Task: tune the biaxial strain in the (001) plane until HfO2 (Pnma) has a minimum direct gap of 3.279 eV, within 0.007 eV. All runs are PBEsol in FLEUR. Before these calculations, all structures had been relaxed with r2SCAN. The available settings are limited to -2.4, -1.2, 0, +1.2 and +2.4 %, and the answer must be sought among these.

At 0 % the first run comes out at 3.341 eV. Above target. A second run at +1.2 % should show the direction. It gives 3.375 eV.

The linear estimate says about −2.2 %. We ran the nearest available setting, −2.4 %, and got 3.280 eV. Close enough to 3.279 eV, so we're done.